## Tuning the volume per atom of TaAl3 (I4/mmm) by biaxial strain in the (001) plane

The workflow varies the biaxial strain in the (001) plane for TaAl3 (I4/mmm). It stops when the calculated volume per atom is within 0.040 Å³ of 15.545 Å³. All runs use MACE-MPA-0 in MACE. Calculations are restricted to the settings -1, 0, +1 and +2 %.

The search starts at 0 %. The result is 15.284 Å³.

The current value is too low. It is known that stretching a crystal usually gives it more volume. The search therefore moves to +1 %, which gives 15.527 Å³.

This value lies within the tolerance. The search is complete after two runs.